## Searching crystals of three elements for a wanted formation energy

The question: which of 11 crystals of three elements has a formation energy of −2.3130 eV/atom, within 0.0800 eV/atom? The formation energy is calculated with PBEsol in Quantum ESPRESSO, one candidate at a time. We already know the mean atomic mass of every candidate. It is listed below:

| candidate | mean atomic mass (u) |
|---|---|
| NaHO (Pbcm) | 13.33 |
| Zr4AlN3 (P6_3/mmc) | 54.24 |
| Li5TaO5 (C2/m) | 26.88 |
| Sc3AuPt2 (P-3m1) | 120.33 |
| Rb4Br3F (Pm-3m) | 75.07 |
| CsKTe (half-Heusler) | 99.87 |
| HfCoW (Fmmm) | 140.42 |
| LaScO3 (cubic perovskite) | 46.37 |
| Mg3ZnSe4 (P-43m) | 56.77 |
| Al5As2P3 (I-4m2) | 37.77 |
| CdAl2O4 (Imma) | 32.91 |

Earlier results for crystals of three elements show a trend. Those with a higher mean atomic mass mostly have a higher formation energy. We use this to guide the choice.

We calculate Zr4AlN3 first. Its formation energy is −1.6138 eV/atom.

Above the target, so we move to a lower mean atomic mass. Li5TaO5 (26.88 u) yields −2.3997 eV/atom.

The linear estimate from the last two results is a mean atomic mass of about 29.90 u. Among the remaining candidates, CdAl2O4 is nearest, with 32.91 u. The result is −2.3347 eV/atom.

This is the crystal we were looking for. Its result matches the target, −2.3130 eV/atom.